The question here is what biaxial strain in the (0001) plane brings the density of Mg2TiGeO6 (R3) to 4.30 g/cm³, to within 0.01 g/cm³. Calculations with rigid-ion Morse in LAMMPS 22 Jul 2025 answer it. The settings we could run are -1.6, -0.8, 0, +0.8 and +1.6 %. Nothing in between was computed.

Starting point +1.6 %, result 4.20 g/cm³. Stretching a crystal usually lowers its density. Given that the value is too low, +0.8 % is the sensible next setting, and it gives 4.25 g/cm³.

Drawing a straight line through the last two results puts the target near 0.00 %. I ran the nearest setting, 0 %, and got 4.30 g/cm³. That meets the target of 4.30 g/cm³ within the tolerance. The search is finished.